Strain along [100] under uniaxial stress needed for a target maximum zone-centre phonon frequency without LO shift in Sr2MgMoO6 (I4/m)

Task: find the strain along [100] under uniaxial stress at which the maximum zone-centre phonon frequency without LO shift of Sr2MgMoO6 (I4/m) reaches 810 cm⁻¹, within 1 cm⁻¹. Calculations with PBEsol in the unnamed code. Runs are available only at -2.4, -1.2, 0, +1.2 and +2.4 %.

At −2.4 %: 815 cm⁻¹.

Result of the first run is above the target. That run already sat at the limit of the range, so the search can only move one way. −1.2 % gives 811 cm⁻¹. Result 811 cm⁻¹ at −1.2 %, within tolerance. Search ends.